### Search among crystals that contain oxygen for a given density of states near the Fermi level

Sought: a crystal, out of 10 crystals that contain oxygen, whose density of states near the Fermi level is within 0.030 states/eV per atom of 0.380 states/eV per atom. Method: LDA. Program: Quantum ESPRESSO. One candidate per run. Structures: relaxed with r2SCAN+rVV10 prior to the calculations reported here.

Known mean atomic mass of the candidates:

| candidate | mean atomic mass (u) |
|---|---|
| GeSnI2O2 (P4mm) | 80 |
| MgCdO2 (P4/nmm) | 42 |
| TiBrO (Pmmn) | 48 |
| CoH2O2 (P-3m1) | 19 |
| HfTeO (P3m1) | 107 |
| GeSnBr2O2 (P4mm) | 64 |
| NiO2 (I4_1/amd) | 30 |
| PtTeO (P3m1) | 113 |
| CuSn3O4 (P4mm) | 60 |
| GeSnCl2O2 (P4mm) | 49 |

Among crystals that contain oxygen, a higher mean atomic mass mostly goes with a lower density of states near the Fermi level, according to earlier results. The choice of the next candidate follows this trend.

The search begins with CoH2O2, for which the calculated density of states near the Fermi level is 0.897 states/eV per atom. This is too high, so a crystal with a higher mean atomic mass is next: GeSnI2O2, with a mean atomic mass of 80 u. It gives 0.362 states/eV per atom. This meets the target within the tolerance, and the search among the crystals ends here.